Effect of biaxial strain in the (010) plane on the volume per atom of Zr2TiN3 (P2_1/m)

The aim is the biaxial strain in the (010) plane giving Zr2TiN3 (P2_1/m) a volume per atom of 11.300 Å³, within 0.030 Å³, found by PBEsol calculations in CP2K 2026.2. The computed data cover only the settings -2, -1, 0, +1 and +2 %.

The first run, at 0 %, gives 11.140 Å³. The value so far is too low. Since stretching a crystal usually gives it more volume, the next run uses +2 %, which gives 11.432 Å³.

A straight line through the last two runs reaches the target at about +1.1 %, and the nearest available setting, +1 %, gives 11.286 Å³. The result matches the target of 11.300 Å³ within the tolerance, so the search ends after three runs.